# A survey of crystals that contain copper in search of a wanted bulk modulus

The task is to pick, from 11 crystals that contain copper, a crystal with a bulk modulus of 118 GPa within 5 GPa. We calculate the bulk modulus with PET-OMat-S in UPET, one candidate at a time. Earlier calculations provide the formation energy of each candidate, and we list these values here.

```
candidate	formation energy (eV/atom)
YZnCu (Imm2)	-0.3428
CuRu3 (Cu3Au type)	0.3605
InCuTe2 (R-3m)	-0.1308
CoCu2Sn (P4mm)	0.1407
InCoCu2 (P4mm)	0.1590
NiCu2Pt (Cmmm)	-0.0373
AlGaCo2Cu2Ru2 (P4mm)	-0.0104
CuPb2S3 (P-6)	-0.1854
TiNbCu2 (Pmmm)	0.0168
NiCuAu2Sn2 (Immm)	-0.1233
ZnCo4CuS8 (F-43m)	-0.4742
```

Earlier results for crystals that contain copper show that those with a higher formation energy mostly have a higher bulk modulus. This guides the choice of the next candidate.

We begin with YZnCu, which gives 69 GPa.

This is too low, so we turn to a crystal with a higher formation energy: InCuTe2, with -0.1308 eV/atom. It gives 57 GPa.

The result for InCuTe2 moved away from the target, against the rule of thumb, so the formation energy is evidently not all that matters. Since the result is too low, we move to CoCu2Sn, whose formation energy of 0.1407 eV/atom is higher. Its result is 123 GPa.

This is the crystal we wanted, and the search ended after three runs.